This search concerned the strain along [110] under uniaxial stress needed for RhSn (P2_13) to reach a uniaxial stress of -1.6 GPa, within 0.2 GPa. The uniaxial stress was calculated with r2SCAN, using VASP. Runs were possible at -1, -0.5, +0.5 and +1 % and at no intermediate or further settings.

Starting at -0.5 %, the first result was -0.8 GPa. The result up to this point had been too high. As more stretching needs more tensile stress, -1 % lay on the side that should correct this, and it gave -1.7 GPa. The search was therefore finished, having reached -1.6 GPa within the tolerance. By interpolation between the runs, the value of exactly -1.6 GPa would have been obtained at about -0.944 %.